**Matching a set formation energy within crystals that contain zirconium**

Among 9 crystals that contain zirconium, one with a formation energy within 0.080 eV/atom of −0.866 eV/atom is sought. Calculations with PBE in the unnamed code are run for one candidate at a time. For each candidate, the mean nearest-neighbour distance is already known from earlier calculations:

| candidate | structure | mean nearest-neighbour distance (Å) |
|---|---|---|
| ZrHfNbN3 | Imm2 | 2.24 |
| Zr2N2O | I4/mmm | 2.05 |
| ZrZnCu2S4 | I-4 | 2.34 |
| ZrHfCN | R3m | 2.30 |
| ZrSnO4 | P2_1 | 1.95 |
| Sr2ZrSnO6 | P4/mbm | 2.19 |
| ZrTiC2 | P4/mmm | 2.26 |
| ZrSiO4 | Cmmm | 1.87 |
| Zr2Si3Sn2C3 | R3m | 2.14 |

Guided by earlier results for crystals that contain zirconium, the search assumes that a larger mean nearest-neighbour distance mostly means a higher formation energy. For ZrHfCN, the first candidate, the result is −1.383 eV/atom. Too low. The search turns to ZrZnCu2S4, whose mean nearest-neighbour distance of 2.34 Å is larger, and finds −0.801 eV/atom. That makes it the crystal sought, and the search stops after two runs.